### Which of the crystals of space group R3m has the wanted elastic constant C13

The goal is to find, among 8 crystals of space group R3m, a crystal whose elastic constant C13 is 43.2 GPa to within 3.0 GPa. The elastic constant C13 was computed with MACE-MPA-0 in MACE, candidate by candidate. The table below lists the volume per atom of each candidate, as known from earlier calculations.

| candidate | volume per atom (Å³) |
|---|---|
| Y2Ni3AsCl | 17.964 |
| HfNbSiC | 14.974 |
| V2MnCoAs2 | 14.409 |
| GeS | 21.007 |
| TiNbSiC | 13.697 |
| ZrNbSiC | 15.322 |
| Zr3Sn2Pb5O15 | 14.960 |
| Al4GaBiAs4 | 24.846 |

The earlier results for crystals of space group R3m point to a trend: a larger volume per atom mostly goes along with a lower elastic constant C13. That's what guides the choice here.

First up: TiNbSiC, with an elastic constant C13 of 109.2 GPa. That's above the target. Next is GeS, whose volume per atom is larger at 21.007 Å³, and it gives 37.6 GPa. That's below the target. Next is Y2Ni3AsCl, whose volume per atom is smaller at 17.964 Å³, and it gives 44.7 GPa. It's within the tolerance, so this is the one. Total: three runs.